Here the question is at which biaxial strain in the (010) plane the volume per atom of Co3NiSi8 (Cmmm) comes to 12.494 Å³ (within 0.020 Å³). Calculations with PET-OMAD-S in UPET 0.3.1 provide the answer. Runs are available at -1, 0, +1 and +2 % and at no other settings.

Our first calculation was done at 0 %. It yields 12.561 Å³.

The value so far is too high. Since stretching a crystal usually gives it more volume, the next run moved to -1 %, which gave 12.444 Å³.

None of the settings gives a result within the tolerance. The target, 12.494 Å³, falls between the results for -1 % and 0 %, which sit next to each other in the list. Of these, -1 % comes closer, with 12.444 Å³, while a straight-line estimate between the two gives about -0.6 %.